Finding the strain along [111] under uniaxial stress at which Ti3Pt (Pm-3n) reaches a given volume per atom

Calculations with PBE in VASP are used to find the strain along [111] under uniaxial stress that brings the volume per atom of Ti3Pt (Pm-3n) to 16.16 Å³, within 0.01 Å³. Calculations are available only at the following settings: -1.5, 0, +1.5 and +3 %.

Starting at -1.5 %, the value comes out as 15.93 Å³.

The value so far is too low. Since stretching a crystal usually gives it more volume, the next run uses +1.5 %, which gives 16.08 Å³.

A straight line through the two latest runs gives about +3.1 %. Rounded to the nearest setting, +3 %, the run yields 16.16 Å³.

With this value inside the tolerance, the search is complete after three runs.

The table lists each of these runs in sequence.

```
strain (%)  volume per atom (Å³)
-1.5                       15.93
1.5                        16.08
3                          16.16
```